**Matching the band gap to a target across crystals of space group Cm that contain phosphorus**

Task: among 9 crystals of space group Cm that contain phosphorus, find one with a band gap of 1.81 eV ± 0.07 eV. Each candidate is calculated separately with r2SCAN in GPAW 26.7.0.

Earlier calculations give the following mean nearest-neighbour distances for the candidates.

| candidate | mean nearest-neighbour distance (Å) |
|---|---|
| Na2Mg2SbP | 2.717 |
| In8AsP7 | 2.558 |
| TaNb3As2P2 | 2.559 |
| Ta3Nb3As5P | 2.589 |
| Ga8As7P | 2.437 |
| Al4In2P5N | 2.256 |
| Al5InAs3P3 | 2.407 |
| Li2AsPS6 | 2.172 |
| Nb2AsP | 2.558 |

Guide for the choice: in earlier results for crystals of space group Cm that contain phosphorus, the band gap was mostly smaller where the mean nearest-neighbour distance was larger. In8AsP7 comes first and gives 0.88 eV. Below the target. Next is Al5InAs3P3, whose mean nearest-neighbour distance is smaller at 2.407 Å, with a result of 1.81 eV. The crystal fits the target 1.81 eV. The search is finished.